Among 11 crystals of space group P2_1/m, we look for one with a minimum direct gap of 0.772 eV ± 0.080 eV. Candidates are calculated one by one with optB88-vdW in CP2K. The table lists the known mean atomic mass of each candidate.

| candidate | mean atomic mass (u) |
|---|---|
| Si2GeN4 | 26.4 |
| Nb2O5 | 38.0 |
| Si2SnN4 | 33.0 |
| Si2PbN4 | 45.6 |
| HfSi2N4 | 41.5 |
| SnSeS | 76.6 |
| Mo2SeS3 | 61.2 |
| ZrSeS | 67.4 |
| MoO3 | 36.0 |
| ZrSi2N4 | 29.1 |
| HfSeS | 96.5 |

Guide: among crystals of space group P2_1/m, earlier results link a higher mean atomic mass with a smaller minimum direct gap in most cases.

The first candidate is Si2SnN4. Its minimum direct gap comes out as 2.388 eV.

To lower the result, the next crystal has a higher mean atomic mass: ZrSeS, 67.4 u, giving 0.784 eV.

That is the crystal we were looking for, found after two runs.